Calculations with r2SCAN in VASP were made to find at which biaxial strain in the (001) plane the mean nearest-neighbour distance of Zr2Ge2SnC (I-4m2) would come to 2.392 Å, with a tolerance of 0.001 Å. Only the settings -4.5, -3, -1.5 and 0 % were open to calculation.

A first run was made at 0 %. It gave 2.412 Å. Because stretching a crystal usually moves its atoms apart, and the value up to this point was too high, -1.5 % was taken as the next setting. It yielded 2.401 Å. A straight line through the last two runs reached the target at about -2.7 %. The nearest available setting was -3 %, which gave 2.392 Å. The result was therefore close enough to the target of 2.392 Å, and no further runs were made.

The entries in the table below follow the sequence in which the calculations were performed.

\begin{tabular}{lr}
\hline
strain (\%) & mean nearest-neighbour distance (Å) \\
\hline
0 & 2.412 \\
-1.5 & 2.401 \\
-3 & 2.392 \\
\hline
\end{tabular}